**A search over biaxial strain in the (001) plane for a chosen density of ReMoSe2S2 (Pm)**

Calculations with PBE+D3(BJ) in VASP were used to determine at which biaxial strain in the (001) plane the density of ReMoSe2S2 (Pm) came to 7.83 g/cm³, within 0.03 g/cm³. Runs could be performed only at -2.4, -1.2, 0, +1.2 and +2.4 %.

The search began at +2.4 %, which gave 7.30 g/cm³.

Because stretching a crystal usually lowers its density, and the value obtained so far was too low, the appropriate next setting was +1.2 %. It gave 7.42 g/cm³.

Drawing a straight line through the last two results placed the target near -2.9 %. The closest setting available was -2.4 %, and it gave 7.82 g/cm³.

That value was close enough to 7.83 g/cm³, and no further runs were made. In total the search took three runs.